# Finding the pressure that gives HfSn3SeS7 (P3m1) a chosen lattice parameter c

The question is what pressure brings the lattice parameter c of HfSn3SeS7 (P3m1) to 21.2783 Å, give or take 0.0800 Å. It is settled by SevenNet-0+D3(BJ) calculations in SevenNet. The available settings are 0, 1.5, 3, 4.5 and 6 GPa, and no others.

Starting at 0 GPa, the value comes out at 23.0341 Å. The value so far is too high. Since pressure usually shortens the lattice parameters, the next setting is 3 GPa, on the side this points to. It gives 21.7815 Å. Drawing a straight line through the last two results puts the target near 4.2 GPa. At 4.5 GPa, the nearest available, the value is 21.4748 Å. A straight line through the two latest points meets the target at roughly 5.5 GPa. Next is 6 GPa, the nearest available, giving 21.2657 Å. That is within the tolerance, so the search ends here.

Each run is listed below in the order it was done.

```
pressure (GPa)    c (Å)
0               23.0341
3               21.7815
4.5             21.4748
6               21.2657
```